The task is to identify, among 9 crystals that contain bismuth, a crystal whose formation energy equals −2.5001 eV/atom within 0.0900 eV/atom. Calculations are performed with PBEsol in Quantum ESPRESSO for one candidate at a time.

For every candidate the mean atomic mass is known in advance, and it is given in the table below.

| candidate | structure | mean atomic mass (u) |
|---|---|---|
| CsBiF6 | R-3 | 57 |
| InNi3AuBi | P3m1 | 116 |
| Sc2InBiO6 | Cm | 51 |
| GeBiAsTe4 | I-4m2 | 124 |
| Na2VBiO6 | R3 | 40 |
| V2GaBiO8 | P-1 | 42 |
| K2BiSbS4 | C2/m | 67 |
| TiBiO3 | R-3c | 61 |
| Li2BiSbO6 | R3 | 44 |

In earlier results for crystals that contain bismuth, those with a higher mean atomic mass have mostly shown a higher formation energy too, and the selection of candidates relies on this.

1. For TiBiO3, with which the search opens, the result is −2.1132 eV/atom.
2. To bring the value down toward the target, a crystal with a lower mean atomic mass is chosen next: Sc2InBiO6, at 51 u, which gives −2.4526 eV/atom.

This crystal thus meets the target within the tolerance, which concludes the search after two runs.